I searched for the pressure at which the minimum direct gap of GaN (wurtzite) comes to 3.21 eV, with a tolerance of 0.02 eV, running GLLB-SC in GPAW 26.7.0. Before these calculations, the geometries had already been relaxed with PBE. For this I'm restricted to runs at 0, 3, 6 and 9 GPa.

First I tried 0 GPa. That gives 2.90 eV.
A run at one limit of the range gave a value that is too low. The search can only move inward from there. Next comes 6 GPa, with a result of 3.20 eV.
That meets the target: at 6 GPa I get 3.20 eV, after two runs in total.